The goal is to find the strain along [1-100] under uniaxial stress at which the mean nearest-neighbour distance of AlInAs2 (R3m) comes to 2.540 Å, give or take 0.001 Å. The tool for this is SevenNet-l3i5, run in SevenNet. The calculations could be run only at -1.5, 0, +1.5 and +3 %.

The search begins at 0 %, which gives 2.536 Å.

The result is too low. Basic physics says that stretching a crystal usually moves its atoms apart. This makes +1.5 % the sensible next setting. It returns 2.538 Å.

Following a straight line through the last two points leads to about +3.0 %. The nearest setting on offer is +3 %, and it yields 2.541 Å.

It lies within the tolerance of the target. No further run is needed.